The aim is a surface energy of 1.06 J/m² for HfMoN2 (P-6m2), within 0.01 J/m², and the setting to vary is the thickness of a film with (11-20) faces. Each run is a PET-OMat-S calculation in UPET. I can only run the calculation at 4.5, 6, 7.5 and 9 Å, so I will restrict the search to these settings.

I begin at 6 Å, which gives 1.11 J/m². So far the result is too high, but one point alone does not show the direction. At 7.5 Å I obtain 1.06 J/m². That meets the target: at 7.5 Å the value is 1.06 J/m², and it took two runs.